The task is to find the strain along [1-100] under uniaxial stress at which the volume per atom of In2O3 (R-3c) reaches 12.521 Å³, within 0.008 Å³. Each run is a PET-MAD-S 1.6+D3(BJ) calculation in UPET 0.3.1. The set of permitted settings is limited to -4.5, -3, -1.5 and 0 %.

A first calculation at 0 % gives 12.636 Å³. The result is too high, and because stretching a crystal usually gives it more volume, the search moves to -3 %. This run gives 12.525 Å³. This is within the tolerance of the target, and the search ends after two runs.